### Band gap of LiCl (rock salt) as a function of pressure

The question is this. At what pressure does the band gap of LiCl (rock salt) reach 6.48 eV, within 0.02 eV? We answer it with LDA calculations in Elk 10.4.9. Structural relaxation was done first, with PBEsol, not with the method used for the values here. Bear in mind that the runs are limited to 0, 2.5, 5 and 7.5 GPa.

The first run is at 0 GPa. It gives 6.22 eV. The first setting was the outermost one available. Its value was too low. So the remaining choices all lie on one side. We try 2.5 GPa next and obtain 6.49 eV.

This meets the target of 6.48 eV. We stop here. For a more precise answer, interpolate between the runs. Exactly 6.48 eV corresponds to about 2.41 GPa.